## Matching a wanted lattice parameter b for Bi6Te3Se4S2 (P-1) by adjusting the share of Bi replaced by Sb

The task is to find the share of Bi replaced by Sb that puts the lattice parameter b of Bi6Te3Se4S2 (P-1) at 7.281 Å, with a tolerance of 0.010 Å. We calculate with rev-vdW-DF2, using VASP 6.6.1. The available settings are 0, 33.3, 50, 83.3 and 100 %. There are no runs at any other setting.

First run, at 50 %: 7.229 Å. Too low, and one run alone gives no direction. At 33.3 % the result is 7.274 Å. This lies within the tolerance of the target, and the search is done.